## A crystal with a chosen band gap among crystals that contain tellurium

Using LDA in Quantum ESPRESSO, we calculate the band gap of 10 crystals that contain tellurium one after another until one reaches 0.36 eV within 0.05 eV.

For every candidate, the mean atomic mass is already known and appears in the following table.

\begin{tabular}{lrr}
\hline
candidate & structure & mean atomic mass (u) \\
\hline
Cd3TeSe2 & P-3m1 & 103.80 \\
Zn5TeSe4 & R3m & 77.04 \\
SnPb3Te4 & Pm-3m & 156.34 \\
Sn3TeSe2 & P-3m1 & 106.95 \\
MoTeSe & P6\_3mc & 100.84 \\
WMo2TeO12 & Imm2 & 43.46 \\
MnTe & NiAs type & 91.27 \\
GeTe & rock salt & 100.11 \\
HfGeTe & P4/nmm & 126.24 \\
Li2TeO3 & Cc & 31.58 \\
\hline
\end{tabular}

The choice follows a trend from earlier results for crystals that contain tellurium: those with a higher mean atomic mass mostly show a smaller band gap.

The search begins with Sn3TeSe2, which yields 0.00 eV. The value falls short of the target, and we choose GeTe, whose mean atomic mass is lower at 100.11 u. It gives 0.16 eV. Since the result is too low, the next candidate has a lower mean atomic mass. For MnTe (91.27 u), we obtain 0.00 eV. With MnTe, the result moves the wrong way, against the rule of thumb. This means mean atomic mass does not account for everything, and we go on with the search. To bring the value up, we select Zn5TeSe4, whose mean atomic mass of 77.04 u is lower, and obtain 0.39 eV. The result identifies this crystal as the one sought.